## How the thickness of a hydrogen-capped film with (10-10) faces sets the minimum direct gap of SiC (wurtzite)

Suppose we need the minimum direct gap of SiC (wurtzite) to be 2.836 eV, to within 0.010 eV. At which thickness of a hydrogen-capped film with (10-10) faces does that happen? Calculations with PBEsol in VASP can tell us. Keep in mind that runs can only be done at the following settings: 8, 10.7, 13.3 and 16 Å.

To begin, a run at 16 Å yields 2.781 eV. At this point the search has one direction open: the first run used an end setting and its value was too low. So 13.3 Å is next, and it gives 2.829 eV. Since this lies within the tolerance, no further runs are needed.